**Memo: density requirement and candidate selection among crystals that contain tin**

Question: which of 14 crystals that contain tin has a density of 3.646 g/cm³, within 0.200 g/cm³? The density is calculated for one candidate at a time with PBEsol in VASP. For guidance, the table gives the already known mean atomic mass of every candidate.

```json
[
  {"candidate": "SiSn (P2_1)", "mean atomic mass (u)": 73.4},
  {"candidate": "Cu5AuSn6 (P-3m1)", "mean atomic mass (u)": 102.2},
  {"candidate": "ZnCdSnO4 (Pmc2_1)", "mean atomic mass (u)": 51.5},
  {"candidate": "Ti3SnO8 (R-3)", "mean atomic mass (u)": 32.5},
  {"candidate": "Ag6Au5Sn3 (P3m1)", "mean atomic mass (u)": 142.0},
  {"candidate": "K2SnF6 (P-3)", "mean atomic mass (u)": 34.5},
  {"candidate": "GeSn2Pb3 (P3m1)", "mean atomic mass (u)": 155.3},
  {"candidate": "In4AgAu2Sn3 (Amm2)", "mean atomic mass (u)": 131.7},
  {"candidate": "Nb6GaSn (Pm-3)", "mean atomic mass (u)": 93.2},
  {"candidate": "SnSO (P4/nmm)", "mean atomic mass (u)": 55.6},
  {"candidate": "SiSnSb2 (P4/mmm)", "mean atomic mass (u)": 97.6},
  {"candidate": "Be2GeSnAs4 (I-4)", "mean atomic mass (u)": 63.6},
  {"candidate": "SiSn2Pb5 (P3m1)", "mean atomic mass (u)": 162.7},
  {"candidate": "BaSc2SnO6 (R32)", "mean atomic mass (u)": 44.2}
]
```

As earlier results for crystals that contain tin show, a higher mean atomic mass usually means a higher density. Candidates are chosen with this in mind. A first calculation for SiSn2Pb5 returns 7.405 g/cm³. That is too high, so a crystal with a lower mean atomic mass is next: Nb6GaSn, with a mean atomic mass of 93.2 u. It gives 8.868 g/cm³. Contrary to the trend, Nb6GaSn moves the result away from the target. The search proceeds with mean atomic mass as a rough guide only. With the result too high, the search moves to K2SnF6, whose mean atomic mass is 34.5 u, a lower value. It yields 3.679 g/cm³. Since this crystal fits, the search stops after three runs.